We seek the pressure at which the minimum optical phonon frequency of CaClF (P4/nmm) comes to 139.52 cm⁻¹, within 1.00 cm⁻¹. Each run is a calculation with PBEsol in Quantum ESPRESSO. Only the settings 0, 2, 4 and 6 GPa can be computed.

The search starts at 6 GPa, where the value is 160.73 cm⁻¹. The opening run sat at one end of the range of settings. Its value is too high. This leaves only the settings on one side. The search continues with 4 GPa, which yields 156.85 cm⁻¹. A further step in the same direction is needed. The run at 2 GPa gives 152.21 cm⁻¹. The target is still ahead. The next setting, 0 GPa, gives 139.90 cm⁻¹. This meets the target of 139.52 cm⁻¹ within the tolerance. The search stops after four runs.

The table below lists all runs described above in the order in which they were made.

| pressure (GPa) | min. optical phonon at Γ (cm⁻¹) |
|---|---|
| 6 | 160.73 |
| 4 | 156.85 |
| 2 | 152.21 |
| 0 | 139.90 |